For Pt2SiGe (Pmn2_1), the goal is a mean nearest-neighbour distance of 2.4707 Å within 0.0010 Å, and MACE-MPA-0 calculations in MACE are used to find the pressure that achieves it. Only the settings 0, 5, 10 and 20 GPa were available for the calculations, and any answer must be drawn from them.

The first run, at 0 GPa, gives 2.4746 Å. The value so far was too high. Because pressure usually brings the atoms closer together, the next run used 10 GPa, which gave 2.4626 Å.

The straight line through the two latest points crosses the target at about 3.3 GPa, and the nearest available setting, 5 GPa, yields 2.4685 Å. Between 0 GPa and 5 GPa, two neighbouring settings, the result crosses 2.4707 Å, but neither value is close enough to count. The best available is 5 GPa, which gives 2.4685 Å. Interpolating linearly between the two suggests that the target would be met at about 3.2 GPa.

The table below lists every run described above, in the order in which it was made.

```
pressure (GPa)  mean nearest-neighbour distance (Å)
0                                            2.4746
10                                           2.4626
5                                            2.4685
```